Finding a crystal with a chosen band gap on the k-point mesh among crystals of space group Cmc2_1 that contain oxygen

Our question: which of 11 crystals of space group Cmc2_1 that contain oxygen has a band gap on the k-point mesh of 2.4 eV, within 0.1 eV? We calculate the band gap on the k-point mesh for one candidate at a time, with PBE+U in VASP. Zero stands for any gap under 0.1 eV.

We already know the formation energy of every candidate from earlier calculations. Here they are.

```
candidate,formation energy (eV/atom)
Li2V3FeO8,-2.35
MnIn2O5,-1.84
NaCo4BiO7,-1.42
CaPrCrO4,-3.15
TaNbMn2O7,-2.70
K2VZnO4,-2.08
CaV2Cd2O7,-2.28
Ni3Sb2O7,-1.37
BaMnFeO4,-2.19
Ca2FePO6,-2.85
Ca2Fe2PbO7,-2.14
```

For crystals of space group Cmc2_1 that contain oxygen, past results show a trend. When the formation energy is higher, the band gap on the k-point mesh is mostly smaller. We let this guide the search. The first candidate is K2VZnO4. Its band gap on the k-point mesh comes out at 1.4 eV. To bring the value up, the next candidate has a lower formation energy: TaNbMn2O7 (−2.70 eV/atom). The result is 2.5 eV. We have found the crystal we were looking for. The search is over.